Finding the strain along [11-20] under uniaxial stress that gives MgZnCd2S4 (P3m1) a target mean nearest-neighbour distance

We search for the strain along [11-20] under uniaxial stress that sets the mean nearest-neighbour distance of MgZnCd2S4 (P3m1) to 2.4263 Å within 0.0006 Å. Each run uses PET-MAD-S 1.6 in UPET. Calculations are available only at -3.6, -2.4, -1.2 and 0 %.

The first run, at 0 %, gives 2.4314 Å. The current result is too high. It is known that stretching a crystal usually moves its atoms apart. This points to −1.2 %, which yields 2.4281 Å. The last two runs define a straight line. This line meets the target at about −1.9 %. We use −2.4 %, the nearest available setting, and obtain 2.4250 Å. No available setting meets the target. The neighbouring settings −2.4 % and −1.2 % bracket 2.4263 Å, but both miss the tolerance. −2.4 % comes closest and gives 2.4250 Å. A straight line between the two results crosses the target near −1.9 %.